Tuning the minimum direct gap of ZrTi3O8 (P-4m2) through the biaxial strain in the (110) plane

This search seeks the biaxial strain in the (110) plane for which the minimum direct gap of ZrTi3O8 (P-4m2) equals 2.59 eV within 0.01 eV. All runs are r2SCAN calculations in GPAW 26.7.0. Only the settings -3.6, -2.4, -1.2 and 0 % are available for calculation.

At −1.2 %, the first run yields 2.63 eV.
The value is too high. The direction is not yet known, so a further run is made at −2.4 %. It yields 2.59 eV.
This result matches the target of 2.59 eV within the tolerance. The search ends here, after two runs.